### Finding the strain along [1-100] under uniaxial stress that gives BiSb3Te5Se (R3m) a chosen density

At what strain along [1-100] under uniaxial stress does the density of BiSb3Te5Se (R3m) reach 6.85 g/cm³, within 0.01 g/cm³? We answer this with calculations using PBE+D3(BJ) in the unnamed plane-wave code. Only the following settings are available for runs: -3, -1.5, 0, +1.5 and +3 %.

At 0 %, the starting point, the result is 6.91 g/cm³. Because stretching a crystal usually lowers its density, a result that is too high points toward +1.5 %. Running at +1.5 %, we obtain 6.88 g/cm³.

From a straight line through the last two points we estimate +3.0 %. The closest setting available is +3 %, giving 6.85 g/cm³. This meets the target: at +3 % the value is 6.85 g/cm³, after three runs.